A prescribed lattice parameter b for Si2C (C2/m) and the share of Si replaced by As required to reach it

It is asked at which share of Si replaced by As the lattice parameter b of Si2C (C2/m) reaches 3.177 Å, within 0.005 Å. The question is answered by calculations with PET-MAD-S 1.6 in UPET 0.3.1. The settings open to calculation are restricted to 0, 4.17, 6.25 and 12.5 %.

A value of 3.231 Å results from the first run, at 6.25 %. The value obtained is too high. To establish which way to go, a further run is carried out at 12.5 %, which yields 3.270 Å. The direction of the last step must be reversed, and the run at 4.17 %, on the other side, gives 3.213 Å. The change was in the right sense but insufficient. A run further on, at 0 %, follows and yields 3.174 Å. The tolerance is thereby met, and no further runs are needed. Interpolated between the runs, the setting for exactly 3.177 Å is about 0.32 %.

The runs described above are listed in the table below in the order in which they were carried out.

| share replaced (%) | b (Å) |
|---|---|
| 6.25 | 3.231 |
| 12.5 | 3.270 |
| 4.17 | 3.213 |
| 0 | 3.174 |